### Which of the crystals with the zinc-blende structure has the wanted minimum direct gap

Sought is a crystal among 12 crystals with the zinc-blende structure whose minimum direct gap lies within 0.20 eV of 2.18 eV. Calculations use HSE06 in VASP, one candidate after another. The crystal structures were relaxed beforehand with another method, PBE. Known in advance is the mean atomic mass of every candidate:

<table>
<tr><th>candidate</th><th>mean atomic mass (u)</th></tr>
<tr><td>ScN</td><td>29.5</td></tr>
<tr><td>BeS</td><td>20.5</td></tr>
<tr><td>GaP</td><td>50.3</td></tr>
<tr><td>BN</td><td>12.4</td></tr>
<tr><td>CdS</td><td>72.2</td></tr>
<tr><td>BeTe</td><td>68.3</td></tr>
<tr><td>BP</td><td>20.9</td></tr>
<tr><td>AlN</td><td>20.5</td></tr>
<tr><td>MgO</td><td>20.2</td></tr>
<tr><td>CdSe</td><td>95.7</td></tr>
<tr><td>BAs</td><td>42.9</td></tr>
<tr><td>ZnS</td><td>48.7</td></tr>
</table>

For crystals with the zinc-blende structure, earlier results suggest that a higher mean atomic mass mostly comes with a smaller minimum direct gap. The candidates are picked with this in mind. The search begins with MgO, which gives 5.06 eV. Since the value is too high, the search moves to a higher mean atomic mass. The choice is GaP (50.3 u), which gives 2.55 eV. Above the target: a higher mean atomic mass is needed, and BeTe, at 68.3 u, gives 4.48 eV. Contrary to expectation, the value for BeTe lies further from the target. Clearly more than mean atomic mass matters, so the search goes on. To bring the value down, CdSe is taken next, since its mean atomic mass is higher (95.7 u). The result is 1.43 eV. Since the value is too low, the search moves to a lower mean atomic mass. The choice is CdS (72.2 u), which gives 2.08 eV. That matches the target of 2.18 eV, and the search stops after five runs.